**Search over biaxial strain in the (001) plane for a target minimum optical phonon frequency of SiO2 (I-42d)**

I wanted to find the biaxial strain in the (001) plane at which the minimum optical phonon frequency of SiO2 (I-42d) reaches 116.47 cm⁻¹, within 1.00 cm⁻¹, using PBEsol calculations in VASP. My runs are restricted to a fixed set of settings, namely -1, 0, +1 and +2 %.

I started at 0 % and obtained 125.16 cm⁻¹. The value is above the target. To find the direction, I tried +2 %, which gave 106.06 cm⁻¹. From a straight line through the last two runs I expected the target near +0.9 %. The run at +1 %, the nearest setting, gave 116.29 cm⁻¹. The result lies within the tolerance of the target, so no further runs are needed.